Which biaxial strain in the (0001) plane gives ZnO (wurtzite) a volume per atom of 11.83 Å³, within 0.02 Å³? This is determined with LDA in VASP 6.6.1. Calculations can be run at 0, +1.5, +3 and +4.5 % only.

At 0 % the result is 11.44 Å³.

So far the result is too low, and because stretching a crystal usually gives it more volume, the search moves to +1.5 %: 11.60 Å³.

Taking the last two runs as a straight line, the target falls at about +3.7 %. The closest setting available, +3 %, yields 11.73 Å³.

By a straight line through the last two runs, the target lies near +4.2 %. At +4.5 %, the nearest available setting, the result is 11.84 Å³.

The result is within the tolerance, and the search stops.